To find which of 10 crystals that contain manganese has a net spin moment per atom of 1.771 μB within 0.070 μB, I calculated the net spin moment per atom for one candidate at a time with LDA in GPAW 26.7.0. Before these calculations, the structures had been relaxed with a different method, r2SCAN.

Previous calculations have already provided the density of states near the Fermi level of all candidates, as shown here:

| candidate | structure | DOS within 0.2 eV of the Fermi level (states/eV per atom) |
|---|---|---|
| Mn4Ga5Ni | P4/mmm | 0.52 |
| MnCo2Ge | Heusler | 0.35 |
| TiMn2Ga5 | I4/mmm | 0.43 |
| Mn6AlNi | Pm-3 | 1.87 |
| MnGa4Ir3 | Im-3m | 0.56 |
| Mn2C | I4/mcm | 1.27 |
| Mn4In5Ni | P4/mmm | 0.78 |
| Mn3Ge | P6_3/mmc | 1.57 |
| Mn2Sb | P4/nmm | 1.16 |
| Mn5FeGe2 | Amm2 | 1.29 |

Among crystals that contain manganese, a higher density of states near the Fermi level has mostly gone together with a larger net spin moment per atom in earlier results, and we can use that to pick candidates. The calculation for Mn3Ge, the first candidate, gives 1.591 μB. The result is below the target, so I moved to a crystal with a higher density of states near the Fermi level, namely Mn6AlNi (1.87 states/eV per atom). That gives 1.819 μB. So this crystal is the one, found after two runs.